Our aim is to find the strain along [11-20] under uniaxial stress at which Li2NbSbO6 (R-3) has a band gap of 4.747 eV, within 0.001 eV. To this end we carry out a series of HSE06@PBE calculations in GPAW. The crystal structures used here had been relaxed beforehand with PBEsol. We should keep in mind that runs are possible only at -2, -1, 0, +1 and +2 %.

At 0 %, the first calculation gives a value of 4.744 eV. We are below the target and need a second point to see which way to go. At +1 % the calculation gives 4.707 eV. Having gone the wrong way with the last step, we now run at -1 %, on the other side, and obtain 4.747 eV. The result therefore lies close enough to the target of 4.747 eV, and we stop after three runs.